# Selection of crystals of space group Cm that contain phosphorus by band gap

The aim is to identify, among 14 crystals of space group Cm that contain phosphorus, a crystal whose band gap is 1.130 eV within 0.060 eV. Calculations with PBE in VASP are performed on one candidate at a time. For all candidates, the mean atomic mass is available beforehand and appears in the table that follows.

```
candidate     mean atomic mass (u)
Al6Ga2As7P                   53.55
In2AsP                       83.88
Al2In2BP5                    44.93
Al12SbAs8P3                  47.41
AlGa4P4N                     44.38
In3AsPN                      77.39
Al2Ga3Sb3AsP                 73.43
Ga7SbAs7P                    72.83
Bi4P3Cl3                    103.52
Al3Sb2P                      59.24
In5Sb2As2P                   99.84
Al4In3As2P5                  54.08
AlGa3P4                      45.01
Al8AsP7                      31.72
```

The choice of candidates rests on earlier findings for crystals of space group Cm that contain phosphorus, according to which their mean atomic masses and band gaps mostly vary in opposite directions.

1. For Al12SbAs8P3, the first candidate, the band gap is found to be 1.360 eV.
2. Since the value exceeds the target, the search turns to a crystal with a higher mean atomic mass, namely Al4In3As2P5 (54.08 u). The result is 1.140 eV.

Accordingly, this is the crystal sought, and no further candidates need to be examined.